We want to know the pressure at which Ga2BP3 (Imm2) has a lattice parameter c of 4.9888 Å, to within 0.0100 Å. The runs below were done with r2SCAN in the unnamed code. Keep in mind that runs exist for 0, 5, 10 and 20 GPa only.

The first run, at 0 GPa, gives 5.2106 Å.

Given that the value is too high and that pressure usually shortens the lattice parameters, the appropriate next setting is 5 GPa. It yields 5.1425 Å.

A linear estimate from the last two runs puts the target near 16.3 GPa. We use the closest available setting, 20 GPa, and get 4.9929 Å.

The result lies within the tolerance, and no further runs are needed.